## Selecting a crystal by elastic constant C44 from crystals of three elements

Of 8 crystals of three elements, one is sought whose elastic constant C44 comes to 37.5 GPa, within 4.0 GPa. Each candidate is calculated in turn with rVV10 in Quantum ESPRESSO. Earlier calculations give the mean nearest-neighbour distance of each candidate:

| candidate | mean nearest-neighbour distance (Å) |
|---|---|
| TaMo3C4 (Pm-3m) | 2.213 |
| HfPtSi (half-Heusler) | 2.664 |
| SrCaS2 (P4/mmm) | 2.945 |
| Li2CdSi (Heusler) | 2.764 |
| Sc2Ge2Te5 (P-3m1) | 2.958 |
| Ti3TaC4 (Pm-3m) | 2.199 |
| Li2CdGe (Heusler) | 2.799 |
| SrCaTe2 (P4/mmm) | 3.283 |

For crystals of three elements, earlier results link a larger mean nearest-neighbour distance to a lower elastic constant C44 in most cases. The choice of the next candidate follows this trend.

1. For the first candidate, SrCaS2, the elastic constant C44 comes out as 29.0 GPa.
2. The value is too low. With a smaller mean nearest-neighbour distance of 2.799 Å, Li2CdGe is next and gives 36.6 GPa.

This is the crystal that was looked for, and the search stops here.